Calculations with PET-OMat-S in UPET were used to find the biaxial strain in the (11-20) plane that brought the density of Zr5HfN6 (P-6m2) to 8.540 g/cm³, within 0.030 g/cm³. Runs were possible only at -2.4, -1.2, 0, +1.2 and +2.4 %.

Started at 0 %. Result: 8.232 g/cm³.

So far the result was too low. It is known that stretching a crystal usually lowers its density. On that basis -2.4 % was chosen next. It gave 8.523 g/cm³. The search ended here, since the result was inside the tolerance. Total: two runs.